Problem: find the pressure for which the Debye temperature of PdO (P4_2/mmc) is 281.9 K, within 2.0 K. Method: calculations with PBEsol, carried out in Quantum ESPRESSO. The available settings are 0, 5, 10 and 15 GPa, and no other values can be run.

A first run is made at 10 GPa, and it gives 265.8 K. The value lies below the target, but from one run we cannot tell which way to move. A run at 0 GPa gives 294.2 K.

A linear estimate based on the last two runs gives about 4.3 GPa. Running at the nearest setting, 5 GPa, yields 281.2 K. This meets the target of 281.9 K within the tolerance, and the search ends.